**Biaxial strain in the (001) plane as a means of fixing the mean nearest-neighbour distance of WMoO6 (Pmm2)**

The question is at which biaxial strain in the (001) plane the mean nearest-neighbour distance of WMoO6 (Pmm2) comes to 1.783 Å to within 0.002 Å. It is answered by calculations with PBEsol in VASP 6.6.1. Only the settings -4.5, -3, -1.5 and 0 % are available for the calculations.

The first run is made at -3 % and gives 1.792 Å. The current result is too high. It is known that stretching a crystal usually moves its atoms apart, so the search moves to -4.5 %, where the value is 1.783 Å. This meets the target of 1.783 Å within the tolerance, and the search stops here.